### Search over share of Al replaced by Ir for a target lattice parameter c of Al (I4/mmm)

At which share of Al replaced by Ir does Al (I4/mmm) reach a lattice parameter c of 3.966 Å, within 0.002 Å? This is determined by calculations with r2SCAN in the unnamed code. Calculations are available only at 0, 1.56, 3.12 and 6.25 %.

The first run, at 6.25 %, gives 3.954 Å. The search started at an end of the setting range. That run gave a value below the target, so the remaining candidates all lie on one side of it. 3.12 % is next and gives 3.966 Å. The result matches 3.966 Å within the tolerance. The search ends after two runs.